## A search of crystals of space group P3m1 by band gap

The question is which of 12 crystals of space group P3m1 has a band gap of 5.67 eV, within 0.10 eV. I calculated the band gap for one candidate at a time, with G0W0@PBE in VASP 6.6.1. The crystal structures had been relaxed beforehand with LDA, a different method from the one used here. The mean atomic mass is already known for each candidate. Here it is:

```json
[
  {"candidate": "YGaN2", "mean atomic mass (u)": 47},
  {"candidate": "Sc2InN3", "mean atomic mass (u)": 41},
  {"candidate": "MgZnO2", "mean atomic mass (u)": 30},
  {"candidate": "Al2SbAs", "mean atomic mass (u)": 63},
  {"candidate": "GaAlAs2", "mean atomic mass (u)": 62},
  {"candidate": "TiSi3C4", "mean atomic mass (u)": 23},
  {"candidate": "GaAl3N4", "mean atomic mass (u)": 26},
  {"candidate": "ScAl4GaN6", "mean atomic mass (u)": 26},
  {"candidate": "ScInN2", "mean atomic mass (u)": 47},
  {"candidate": "AlBN2", "mean atomic mass (u)": 16},
  {"candidate": "ScAlN2", "mean atomic mass (u)": 25},
  {"candidate": "ZnCdSeS", "mean atomic mass (u)": 72}
]
```

Among crystals of space group P3m1, a higher mean atomic mass mostly goes with a smaller band gap. That is what earlier results show. It guided my choice here. Al2SbAs came first. Its band gap is 1.28 eV. That is too low. So the next candidate has a lower mean atomic mass: AlBN2, at 16 u. It gives 5.61 eV. That settles it, after two runs in total.